**Searching among crystals of space group P4/mmm for a chosen longitudinal speed of sound**

Here, 14 crystals of space group P4/mmm are candidates for a longitudinal speed of sound of 6.02 km/s, with a tolerance of 0.20 km/s. Their longitudinal speeds of sound are calculated singly with PET-OMat-S, run in UPET, until one fits. The table below gives the known mean atomic mass of every candidate.

\begin{tabular}{lr}
\hline
candidate & mean atomic mass (u) \\
\hline
TaCo2Ag & 102 \\
Sc2V2CuPt & 75 \\
Zr2TiNbN4 & 47 \\
K3BaSe2Cl & 64 \\
HgPt & 198 \\
CsSnI2Cl & 108 \\
MnFe6Co & 56 \\
Sn3PbSeS3 & 92 \\
VZn2Au & 95 \\
MnAl2W & 73 \\
TiNbAl6 & 38 \\
RuW & 142 \\
ZrVN2 & 43 \\
InAu2Pd & 154 \\
\hline
\end{tabular}

For crystals of space group P4/mmm, earlier work suggests a general tendency: where the mean atomic mass is higher, the longitudinal speed of sound is mostly lower. The search makes use of this.

1. For MnAl2W, the first crystal examined, the result is 5.28 km/s.
2. Too low, then. Moving to a lower mean atomic mass leads to MnFe6Co (56 u), for which the calculation returns 5.80 km/s.
3. The target should lie near a mean atomic mass of 49 u, by a straight line through the last two results. Zr2TiNbN4 has 47 u, the nearest value left. The calculation gives 7.81 km/s.

The search ends without a candidate to propose. Its guiding rule and the values computed so far narrow the mean atomic mass of the desired crystal to the range from 47 u to 56 u, and no candidate left untried falls inside it. Of the crystals examined, MnFe6Co came closest, at 5.80 km/s.